Which of 15 sodium-doped crystals that contain oxygen has a change in volume per atom of 2.5 %, within 0.1 %? The change in volume per atom is calculated with r2SCAN in the unnamed plane-wave code, one candidate at a time. Earlier calculations give the distance to the site's neighbours for every candidate, as listed below.

| candidate | crystal structure | defect | mean distance to neighbours (Å) |
|---|---|---|---|
| CaRuO3 | P6_322 | Na-doped, cell of 30 atoms | 2.4079 |
| Sr3V2O8 | R-3m | Na-doped, cell of 26 atoms | 2.7319 |
| K2NbSbO6 | Pmm2 | Na-doped, cell of 40 atoms | 2.7893 |
| LiTaO3 | R3c | Na-doped, cell of 40 atoms | 2.3049 |
| ZrO2 | P2_1/c | Na-doped, cell of 24 atoms | 2.3274 |
| GeO2 | P4_2/mnm | Na-doped, cell of 48 atoms | 2.0955 |
| RuO2 | P4_2/mnm | Na-doped, cell of 24 atoms | 2.1912 |
| CaAl2O4 | P2_1/m | Na-doped, cell of 28 atoms | 2.4791 |
| Ag3SO4F | P-43m | Na-doped, cell of 36 atoms | 2.3927 |
| SrSiO3 | cubic perovskite | Na-doped, cell of 40 atoms | 2.5708 |
| CaMoO4 | I4_1/a | Na-doped, cell of 48 atoms | 2.5055 |
| CaGa2O4 | spinel | Na-doped, cell of 28 atoms | 2.1639 |
| Ag5Pb2O6 | P-31m | Na-doped, cell of 26 atoms | 2.2706 |
| Li7TaO6 | R3 | Na-doped, cell of 28 atoms | 2.1886 |
| MgAl2O4 | Cmcm | Na-doped, cell of 42 atoms | 2.2318 |

For sodium-doped crystals that contain oxygen, earlier results link the distance to the site's neighbours to the change in volume per atom: where the distance to the site's neighbours is larger, the change in volume per atom is mostly smaller. The choice of candidates follows this.

For Na-doped LiTaO3, the first candidate, the change in volume per atom comes out as 2.0 %. The target lies above this value, so Na-doped MgAl2O4, at a smaller distance to the site's neighbours of 2.2318 Å, is calculated next: 1.0 %. With Na-doped MgAl2O4, the result moves the wrong way despite the rule of thumb, so the distance to the site's neighbours does not explain everything. The search proceeds. Since the value is below the target, Na-doped GeO2 is chosen for its smaller distance to the site's neighbours of 2.0955 Å. Its result is 2.5 %. The search ends with this crystal, which meets the target of 2.5 % after three runs.